## Biaxial strain in its plane as a control on the film height of W2MoTe2Se3S (single layer)

We want the film height of W2MoTe2Se3S (single layer) at 3.871 Å, within 0.004 Å. Calculations with PBE in VASP tell us which biaxial strain in its plane achieves this. We treat the settings as a discrete list: -1.5, -0.75, 0, +0.75 and +1.5 %. A run at any value outside this list is not possible.

At 0 %, our first run yields 3.893 Å. The result is above the target. To find the direction, we run at +0.75 % as well, and obtain 3.873 Å. We stop here: +0.75 % gives 3.873 Å, close enough to 3.871 Å, and the search takes two runs.